The target is a density of 11.406 g/cm³, within 0.300 g/cm³. The candidates are 9 crystals that contain nitrogen. Each is calculated in turn with SevenNet-l3i5 in SevenNet.

For every candidate, the mean atomic mass is already known. It is listed below.

```
candidate  structure  mean atomic mass (u)
TaNbN2         P-3m1                    75
In2AsN        Pmn2_1                    80
WMoN2          P-6m2                    77
ZrHfTaN3        P3m1                    82
CrN        NiAs type                    33
B5SbN6          P3m1                    22
ZrSi5N8           Pm                    25
TiMoN2          R-3m                    43
Zr2HfCrN4        R3m                    59
```

Earlier results for crystals that contain nitrogen show a pattern. Those with a higher mean atomic mass mostly have a higher density. This guides the choice.

The search begins with CrN. It gives 6.873 g/cm³.

The result lies below the target. So we move to a higher mean atomic mass. TaNbN2, with 75 u, gives 11.371 g/cm³.

The result meets 11.406 g/cm³. So this crystal is the answer.